### In search of the right biaxial strain in the (001) plane: the volume per atom of LiCr2InF8 (I422)

At which biaxial strain in the (001) plane does the volume per atom of LiCr2InF8 (I422) come to 12.603 Å³, within 0.040 Å³? I tried to answer this with PBE calculations in VASP. Only the following settings could be computed: -2.4, -1.2, 0, +1.2 and +2.4 %.

At 0 %, the result is 12.180 Å³. So far the value was too low. It is well established that stretching a crystal usually gives it more volume, so the next setting to try was +2.4 %, and it gave 12.623 Å³. Since this is within the tolerance, there was no need for another run. Interpolated between the runs, the point of exactly 12.603 Å³ comes at about +2.29 %.